We search 11 crystals of space group P3m1 that contain germanium for one with a volume per atom of 23.5 Å³. A deviation of up to 0.5 Å³ is accepted. Each candidate is calculated in turn with LAK in VASP 6.6.1. For every candidate, the mean atomic mass is known beforehand. The following table gives it.

| candidate | mean atomic mass (u) |
|---|---|
| TaWGe | 145.8 |
| SiGe7 | 67.1 |
| Si2GeC | 35.2 |
| Ge3Sn2C3 | 61.4 |
| Si3Ge | 39.2 |
| Si2GeC3 | 27.5 |
| MgGeN2 | 31.2 |
| SiGe | 50.4 |
| SiGe2Pb3 | 132.5 |
| GeC | 42.3 |
| SiGe2C | 46.3 |

Earlier results for crystals of space group P3m1 that contain germanium show a pattern. Those with a higher mean atomic mass mostly have a larger volume per atom. This guides our choice among them.

Si2GeC3 is the first candidate. It gives a volume per atom of 11.4 Å³. The result is too low. The search moves to a higher mean atomic mass. The next candidate is SiGe2Pb3, at 132.5 u. It yields 33.8 Å³. The result is too high. The search moves to a lower mean atomic mass. The next candidate is SiGe7, at 67.1 u. It yields 23.7 Å³. The value meets the target of 23.5 Å³. The search ends with this crystal.